This entry determines the biaxial strain in the (0001) plane at which the density of CdPbTe2 (R-3m) reaches 8.10 g/cm³, within 0.01 g/cm³, using PBEsol calculations in GPAW. Runs exist for -1.5, -0.75, 0, +0.75 and +1.5 % only.

The search begins at 0 %, with a result of 8.00 g/cm³.

At this point the value is too low. From physics, stretching a crystal usually lowers its density, so -0.75 % comes next, with a result of 8.05 g/cm³.

On a straight line through the previous two results the target falls at about -1.50 %. Running at -1.5 %, the nearest setting, gives 8.10 g/cm³.

That result meets the target of 8.10 g/cm³ within the tolerance, so no further runs are needed.